Search among carbon interstitials for a crystal with a set defect formation energy

The question addressed is which of 15 carbon interstitials has a defect formation energy of 1.52 eV, within 0.20 eV. The defect formation energy is calculated one candidate at a time with PET-OMAD-S in UPET 0.3.1.

Values of maximum shift of a host atom from earlier calculations are given below for each candidate.

```
candidate   crystal structure                                                                       defect  max. shift of a host atom (Å)
ZrHf3N4                  Pmmm                                             C interstitial, cell of 33 atoms                           1.41
CuIr2S4                spinel                                             C interstitial, cell of 29 atoms                           1.36
TiTaCN                    R3m                                             C interstitial, cell of 29 atoms                           0.42
Hf4Al3                 P6/mmm                                             C interstitial, cell of 29 atoms                           0.36
Ta3Ge                   Pm-3n                                             C interstitial, cell of 33 atoms                           0.56
TaC                 rock salt                                             C interstitial, cell of 33 atoms                           0.35
TiSi                     Pnma                                             C interstitial, cell of 33 atoms                           0.18
RuWN2                    P3m1                                             C interstitial, cell of 33 atoms                           0.59
Nb2AlC               P6_3/mmc  C interstitial, −0.75% biaxial strain in the (0001) plane, cell of 33 atoms                           0.19
W2C                      Pbcn                                             C interstitial, cell of 25 atoms                           0.13
InNi2CuSb                P3m1                                             C interstitial, cell of 31 atoms                           0.96
TiVC2                    R-3m                                             C interstitial, cell of 29 atoms                           0.47
Mg3ZnN                  Pm-3m                                             C interstitial, cell of 41 atoms                           0.13
ZrHf3Ti2N6               P2/m                                             C interstitial, cell of 25 atoms                           1.30
Hf2CN                    C2/m                                             C interstitial, cell of 33 atoms                           1.35
```

Earlier results for carbon interstitials show that those with a larger maximum shift of a host atom mostly have a higher defect formation energy. This trend is used to guide the choice of candidates.

A first calculation was made for the C interstitial in TiVC2, giving 2.92 eV.

Since the result was too high, the C interstitial in W2C was chosen next for its smaller maximum shift of a host atom of 0.13 Å. A value of 1.51 eV was obtained.

With this result, the crystal sought is identified, and the search is stopped.